**Searching over biaxial strain in the (010) plane for a target volume per atom in ZnAl2Ni (P2_1/m)**

I looked for the biaxial strain in the (010) plane at which ZnAl2Ni (P2_1/m) has a volume per atom of 14.403 Å³, allowing 0.020 Å³ either way, and used PBE in VASP for every run. The available settings are -2, -1, 0, +1 and +2 %. No runs are possible between or beyond these values.

The search began at 0 %, with a result of 14.352 Å³. The current value is too low. Stretching a crystal usually gives it more volume, so I chose +1 % as the next setting. It gave 14.467 Å³. No setting met the tolerance. The target of 14.403 Å³ lies between the results for 0 % and +1 %, which are neighbouring settings, but neither result is close enough. The closer of the two is 0 %, at 14.352 Å³. A straight line between the two results reaches the target at about +0.4 %.